We ask at which shear strain between [11-20] and [0001] the minimum direct gap of Si7SnC8 (P3m1) reaches 2.28 eV, within 0.01 eV, and answer this with PW91 calculations in GPAW 26.7.0. Structural relaxation had been carried out beforehand with PBE, and these structures were used without change. It should be kept in mind that the calculations were restricted to 0, +2.25, +4.5 and +6.75 %.

The first run, at +2.25 %, gives 2.37 eV. This is too high, and a single run does not show which way to go, so a second run is made at 0 %. It gives 2.39 eV.

Since the value moved in the wrong direction, we turn to +4.5 %, on the opposite side, which gives 2.35 eV. The change was in the right direction but too small, so we go on to +6.75 % and obtain 2.28 eV. This meets the target of 2.28 eV within the tolerance, which concludes the search after four runs.